Using the biaxial strain in the (001) plane to bring the strain normal to the plane of Al4CoNiPt2 (I4mm) to a chosen value

What we set out to find was the biaxial strain in the (001) plane that brought the strain normal to the plane of Al4CoNiPt2 (I4mm) to −1.6 % within 0.3 %, using PET-OMat-S calculations in UPET 0.3.1. Only the settings -2, -1, +1 and +2 % are admissible for the calculations.

To begin with we ran at +2 %, and the result was −3.2 %. At this point the value was too low. We knew that a crystal that is stretched in a plane usually gets thinner across it, so we moved to +1 %, which gave −1.6 %. This was close enough to −1.6 %, so no further runs were needed.